The question was at which strain along [100] under uniaxial stress the band gap of ZnPt3O6 (Cmmm) reaches 1.157 eV, within 0.009 eV. I answered it with HSE06@PBE calculations in GPAW. All structures had been relaxed beforehand with r2SCAN. For the setting itself, the options are limited to 0, +0.5, +1 and +1.5 %.

First I tried 0 % and got 1.338 eV. After the first result came back too high at an end of the range, the search could only go one way. +1 % was next in line and returned 1.220 eV. Drawing a straight line through the last two results puts the target near +1.53 %, so I went to the closest setting, +1.5 %, and got 1.161 eV. Since that falls inside the tolerance, no further runs were needed. In total it took three runs.